Target: mean nearest-neighbour distance of 2.6209 Å, within 0.0200 Å, among 9 crystals of four elements. Method r2SCAN, program VASP 6.6.1, one candidate per run. The mean atomic mass, already known, is listed for each candidate:

```
candidate    structure  mean atomic mass (u)
Al3In2As4P        Imm2                  64.1
MgGa2SiAs4         I-4                  61.4
RbScTa2O6        I-42m                  58.8
LiVMnF6         P4_2nm                  25.2
MnFeNi9Pt         P4mm                  69.5
ZrTiTa2N4         Pmm2                  69.6
V2NiPt5Si8          Pm                  85.0
MgCu2GeTe4         I-4                  91.8
Sr3Sc3In2C2      P-4m2                  65.1
```

For crystals of four elements, a higher mean atomic mass has mostly been found together with a larger mean nearest-neighbour distance in earlier results. The next candidate was selected on this basis. Al3In2As4P is calculated first: 2.4772 Å. The value falls short of the target. A higher mean atomic mass is chosen, that of ZrTiTa2N4 (69.6 u), giving 2.1839 Å. ZrTiTa2N4 does not follow the rule of thumb: its result moved away from the target. Factors besides the mean atomic mass matter. Search continued. Since the result is too low, MgCu2GeTe4 follows, its mean atomic mass being higher at 91.8 u. It gives 2.6050 Å. With this result the search ends, since this crystal is the one being looked for.